The question addressed here is at which share of Cd replaced by Zn the mean nearest-neighbour distance of CdS (zinc blende) comes to 2.340 Å, allowing a deviation of 0.009 Å. Calculations with Stillinger-Weber, run in LAMMPS, are used to answer it. The settings available for runs are 0, 25, 50, 75 and 100 %, and each run uses exactly one of them.

At 75 %, the starting point, the calculation yields 2.376 Å. This is too high, and a single run does not show which way to move, so a second run is made at 50 %, which gives 2.402 Å.

Since the previous step led away from the target, the setting is changed the other way, to 100 %, where the value is 2.341 Å. The result falls within the tolerance around the target 2.340 Å, which ended the search after three runs.